At which pressure does the lattice parameter b of Ni2AuIr (Pmmm) reach 3.5463 Å, within 0.0020 Å? Calculations with PBE in VASP 6.6.1 answer this. Runs are available only at 0, 1.5, 3 and 4.5 GPa.

The first run, at 0 GPa, gives 3.5694 Å. It is known that pressure usually shortens the lattice parameters. The value so far being too high, 3 GPa was chosen next and gave 3.5462 Å. This meets the target of 3.5463 Å within the tolerance, and the search stops after two runs. By interpolation, the value of exactly 3.5463 Å corresponds to about 2.99 GPa.